r2SCAN+D3(BJ) calculations in the unnamed plane-wave code, one candidate at a time, are used to find which of 9 crystals that contain copper has a static permittivity of 14.5 to within 0.3.

The table lists the minimum direct gap of each candidate, taken from earlier calculations.

```
candidate	structure	minimum direct gap (eV)
TaCu3Se4	P-43m	2.20
MgCu2SiS4	I-42m	2.21
CuScO2	R-3m	2.46
GaCuO2	P6_3/mmc	2.25
Zn2AlCuS4	I-42m	2.29
CuBC4N4	P-43m	3.61
BaCu2O2	I4_1/amd	1.59
CuCSN	P6_3mc	2.71
AlCuS2	I-42d	2.27
```

For crystals that contain copper, earlier results link minimum direct gap and static permittivity: where the minimum direct gap is larger, the static permittivity is mostly lower. This sets the order of the search.

First candidate: MgCu2SiS4, static permittivity 8.1.

Below target. Next is BaCu2O2, with a smaller minimum direct gap of 1.59 eV: 14.4.

That is within the tolerance around the target of 14.5, so this crystal is the answer. The search took two runs.